## Finding the biaxial strain in the (001) plane that gives AlGa2In3P6 (Cm) a target density

We search for the biaxial strain in the (001) plane at which the density of AlGa2In3P6 (Cm) reaches 4.227 g/cm³ within 0.006 g/cm³, computing each run with PET-OMAD-S in UPET. Runs are possible only at 0, +0.75, +1.5 and +2.25 %, and the search therefore stays within this set.

The first run, at +1.5 %, gives 4.179 g/cm³.

The current value is too low. Since stretching a crystal usually lowers its density, the search moves to +0.75 %, which gives 4.208 g/cm³.

From a linear estimate through the last two points, the target lies at about +0.26 %. At the nearest setting, 0 %, we find 4.238 g/cm³.

The search ends without a match. Settings 0 % and +0.75 % sit next to each other and their results enclose 4.227 g/cm³, yet both miss the tolerance. The nearer one is 0 % at 4.238 g/cm³. Interpolating linearly between them gives roughly +0.28 %.